The Drude plasma energy of AlCo (CsCl type) depends on the biaxial strain in the (001) plane. Which biaxial strain in the (001) plane gives 4.055 eV, within 0.002 eV? PBEsol calculations in ABINIT 10.8.3 are used to find out. Runs are available only at -1.6, -0.8, 0, +0.8 and +1.6 %.

Starting at +1.6 % gives 4.037 eV.

The first run sat at an extreme setting and came out too low. That leaves settings on one side only. 0 % is next. It gives 4.054 eV. This is within the tolerance. The search ends.